Which of 9 crystals of space group P4/mmm has a band gap of 3.271 eV, within 0.100 eV? Candidates are run in turn with PBE0 in PySCF. The crystal structures were relaxed with PBEsol beforehand.

The mean atomic mass is already known for all candidates and is listed as follows.

| candidate | mean atomic mass (u) |
|---|---|
| SrSnTe2 | 115.38 |
| K2PdBr4 | 72.03 |
| TlPbI2Cl | 140.17 |
| CsRbH2 | 55.10 |
| K2PtBr4 | 84.70 |
| SnPbSe2 | 120.96 |
| SnPb3S4 | 108.57 |
| K2ICl | 60.14 |
| ScAlN2 | 24.99 |

Among crystals of space group P4/mmm, a higher mean atomic mass has mostly gone with a smaller band gap in earlier results, and the search uses this to choose the next candidate. Starting with SrSnTe2, the calculated band gap is 1.136 eV. The value falls short of the target. Next is K2PdBr4, which has a lower mean atomic mass (72.03 u). Result: 3.255 eV. The value agrees with 3.271 eV within tolerance, which identifies this crystal as the one being searched for.